You wanted to know at which pressure LiF (rock salt) has a minimum direct gap of 14.93 eV, to within 0.10 eV. I ran G0W0@PBE in ABINIT 10.8.3 at several settings to find out. For the geometries, I used structures relaxed with r2SCAN. Keep in mind that the calculations can only be done at 0, 5, 10 and 20 GPa.

I started at 0 GPa, which gave 13.85 eV. Because the starting run was at the edge of the settings and fell short, the candidates narrowed to one side. Running 10 GPa gave 14.99 eV. With that, the target of 14.93 eV is met within the tolerance, and the search is done. Interpolating between the runs, exactly 14.93 eV would be reached at about 9.47 GPa.